Matching a required formation energy within crystals that contain gallium

Sought: one of 12 crystals that contain gallium with a formation energy of -0.5023 eV/atom, within 0.0300 eV/atom. Candidates are calculated one at a time with PBE in SIESTA.

Values of the volume per atom, taken from earlier calculations, are listed for all candidates.

<table>
<tr><th>candidate</th><th>structure</th><th>volume per atom (Å³)</th></tr>
<tr><td>GaCuSeS</td><td>I2_12_12_1</td><td>21.14</td></tr>
<tr><td>GaIn2As3</td><td>Cc</td><td>28.02</td></tr>
<tr><td>GaAlN2</td><td>R-3m</td><td>9.20</td></tr>
<tr><td>BaGaAg2</td><td>R-3m</td><td>27.37</td></tr>
<tr><td>AlGa2In3Sb6</td><td>P3m1</td><td>33.70</td></tr>
<tr><td>GaInTe3</td><td>C2/m</td><td>33.48</td></tr>
<tr><td>Al3Ga3P5N</td><td>Cm</td><td>19.42</td></tr>
<tr><td>GaN</td><td>wurtzite</td><td>11.86</td></tr>
<tr><td>Y2Sc2GaN5</td><td>C2/m</td><td>12.73</td></tr>
<tr><td>GaIn2Sb3</td><td>Cc</td><td>34.66</td></tr>
<tr><td>AlGaInAs3</td><td>Cm</td><td>25.74</td></tr>
<tr><td>ScHfGaAu</td><td>F-43m</td><td>19.45</td></tr>
</table>

Among crystals that contain gallium, those with a larger volume per atom have mostly had a higher formation energy in earlier results, and the search uses this. GaN is calculated first and gives -0.6240 eV/atom. The value lies below the target, so Y2Sc2GaN5 is chosen for its larger volume per atom, 12.73 Å³. It yields -1.6085 eV/atom. The rule of thumb fails for Y2Sc2GaN5, whose result lies further from the target. The volume per atom is not the only factor. With the value too low, AlGa2In3Sb6 is tried next for its larger volume per atom of 33.70 Å³. Result: -0.1216 eV/atom. Drawing a straight line through the two most recent results points to a volume per atom of roughly 28.33 Å³. Among the candidates left, GaIn2As3 lies closest, at 28.02 Å³, and its calculation returned -0.2781 eV/atom. Following a linear estimate, the target should lie at a volume per atom of about 19.88 Å³. No remaining crystal is closer to this than ScHfGaAu, at 19.45 Å³. Its result is -0.5090 eV/atom. That is close enough to the target, and this crystal is the one looked for.